Search over biaxial strain in the (001) plane for a target mean nearest-neighbour distance in PtSeS (C2/m)

This search looks for the biaxial strain in the (001) plane that brings the mean nearest-neighbour distance of PtSeS (C2/m) to 2.4204 Å within 0.0008 Å. All runs use LDA in SIESTA. Only the settings -2.4, -1.6, -0.8 and 0 % were available for the runs.

With the setting at 0 %, the first result is 2.4292 Å. With the value too high, the choice of the next setting follows from the fact that stretching a crystal usually moves its atoms apart. It is -1.6 %, with a result of 2.4208 Å. That result lies close enough to 2.4204 Å, so no further run is needed.